Which biaxial strain in the (010) plane gives Si2N2O (Cmc2_1) a strain normal to the plane of 0.61 %, to within 0.08 %? Runs with PET-OMat-S+D3(BJ) in UPET settle the question. You can run the calculation only at -3, -1.5, +1.5 and +3 %.

Run one uses +3 % and returns -1.19 %.

The current value is too low. From physics we know that a crystal that is stretched in a plane usually gets thinner across it, so -1.5 % is the sensible next choice. It yields 0.56 %.

The run at -1.5 % gives 0.56 %, close enough to 0.61 %. You stop here after two runs.